We look for the pressure that brings the lattice parameter c of HfSn2S6 (C2/m) to 8.334 Å, allowing a tolerance of 0.020 Å. The calculations use PBE+D3(BJ) in GPAW. Since calculations could be done at 0, 1.5, 3, 4.5 and 6 GPa only, the question must be answered among these values.

The search opens with a run at 0 GPa, which gives 8.691 Å. Because pressure usually shortens the lattice parameters and the current value is too high, the search moves to 1.5 GPa. The result there is 8.533 Å. Drawing a straight line through the last two results, we expect the target near 3.4 GPa. We therefore run at 3 GPa, the closest available setting, and obtain 8.428 Å. From a straight line through the two latest points, the target should lie at roughly 4.3 GPa. A run at 4.5 GPa, the nearest setting to this, yields 8.346 Å. This lies within the tolerance, so 8.334 Å counts as reached after four runs in total.